Among 14 crystals of space group Cmcm that contain oxygen, we want one whose band gap is 2.8 eV, within 0.2 eV. The band gap is calculated for each candidate in turn, with PBE in the unnamed code. From earlier calculations, the candidates have the following values of volume per atom:

```
candidate  volume per atom (Å³)
SrZrO3                   14.167
La2PbO4                  18.340
VPO4                     11.113
KTaO3                    20.511
Na2FeO4                  14.211
SrLa2O4                  17.672
Na2MoO4                  15.708
CdSeO4                   15.180
NbPO4                    11.366
Na2SO4                   13.068
SrBeO2                   11.408
Cr4O5                    10.000
Na2WO4                   15.868
TaPO4                    11.308
```

The choice is guided by earlier results for crystals of space group Cmcm that contain oxygen, where a larger volume per atom usually came with a larger band gap.

For the first candidate, Na2FeO4, the band gap is 0.6 eV. Too low. Next is La2PbO4, whose volume per atom is larger at 18.340 Å³, and it gives 2.7 eV. This is the crystal we were looking for, so the search stops after two runs.